**Finding the biaxial strain in the (0001) plane that gives LiTi3S6 (P-3m1) the density of states near the Fermi level we want**

Here is how I looked for the biaxial strain in the (0001) plane that brings the density of states near the Fermi level of LiTi3S6 (P-3m1) to 0.345 states/eV per atom, within 0.005 states/eV per atom. All runs used r2SCAN in the unnamed plane-wave code. Before these calculations, I relaxed the structures with PBE+D3(BJ). For the setting itself, the options are limited to 0, +1, +2 and +3 %.

I started at +2 %, which gave 0.408 states/eV per atom. The value was above the target, so I added a run at +1 % to see the direction. That gave 0.372 states/eV per atom.

From a linear estimate through the last two runs, the target should be at about +0.2 %. At 0 %, the nearest available setting, the result was 0.344 states/eV per atom. Since that falls inside the tolerance, no further runs were needed. In total it took three runs.